Question: at which biaxial strain in the (001) plane does the volume per atom of NiSi (Pnma) come to 12.34 Å³, within 0.02 Å³? I answer it with PBE calculations in VASP 6.6.1. Runs are possible at -2, -1, 0, +1 and +2 % only.

First run, at 0 %: 12.22 Å³. The value so far is too low. Since stretching a crystal usually gives it more volume, I moved to +1 %, which gave 12.34 Å³. That is within the tolerance, so I stop here.